Which of 13 crystals of three elements has an electronic permittivity of 6.28, to within 0.20? The electronic permittivity is calculated for one candidate after another with r2SCAN in the unnamed plane-wave code. Each candidate's band gap, taken from earlier calculations, appears in the following table.

| candidate | structure | band gap (eV) |
|---|---|---|
| RbNaSe | half-Heusler | 2.273 |
| MgHfF6 | R-3 | 8.370 |
| ScAl2N3 | P3m1 | 3.343 |
| HfSn3O8 | C222 | 3.168 |
| K2BrCl | P4/mmm | 5.364 |
| CuBSe2 | I-42d | 1.715 |
| YGa2N3 | P-3m1 | 1.584 |
| NaNbO3 | R3c | 3.330 |
| LaAgO2 | P6_3/mmc | 3.314 |
| NaMgAs | P4/nmm | 1.698 |
| LaAsO4 | I4_1/amd | 4.864 |
| ZrAs2S6 | P4_2/m | 1.341 |
| Be4SeS3 | P-43m | 3.116 |

For crystals of three elements, earlier results indicate that electronic permittivity mostly falls where band gap is larger. The search uses this to pick candidates.

A first calculation on Be4SeS3 yields 5.11.

The value lies below the target. A candidate with a smaller band gap is needed. RbNaSe, at 2.273 eV, gives 3.37.

The result for RbNaSe moved away from the target, against the rule of thumb, so band gap is not all that counts. The search goes on. Since the result is too low, ZrAs2S6 is chosen next for its smaller band gap of 1.341 eV, and it gives 6.27.

The search is complete after three runs, since this crystal meets the target.